Crystals of three elements and the search for a wanted mean nearest-neighbour distance

Using SevenNet-0 in SevenNet 0.13.0, we calculate the mean nearest-neighbour distance of 12 crystals of three elements one after the other until one reaches 1.93 Å within 0.03 Å. Before any calculation, we have the mean atomic mass of every candidate, as follows.

| candidate | mean atomic mass (u) |
|---|---|
| ZnNi3C (Pm-3m) | 50.69 |
| SrPbF4 (R-3m) | 61.80 |
| MnCuS2 (R-3m) | 45.65 |
| YTiSi (P4/nmm) | 54.95 |
| TaW2Mo (Heusler) | 161.15 |
| TaO2F (P4_2/mmc) | 57.99 |
| TiVO4 (Pc) | 27.13 |
| Nb4CN3 (Cmmm) | 53.21 |
| LaTiO3 (P-3m1) | 46.95 |
| Hg5Se2S3 (Cm) | 125.71 |
| LaPtSi (I4_1md) | 120.69 |
| AlNi4As3 (P-6m2) | 60.81 |

Earlier calculations on crystals of three elements reveal a trend: the crystals with a higher mean atomic mass mostly show a larger mean nearest-neighbour distance as well. The search follows this trend. The search starts with TaW2Mo. Its mean nearest-neighbour distance is 2.78 Å. Too high a value calls for a lower mean atomic mass. With 53.21 u, Nb4CN3 fits, and its calculation yields 2.19 Å. The value lies above the target. We therefore choose TiVO4, with a lower mean atomic mass of 27.13 u, and obtain 1.91 Å. The result meets the target of 1.93 Å, so this crystal is the one sought.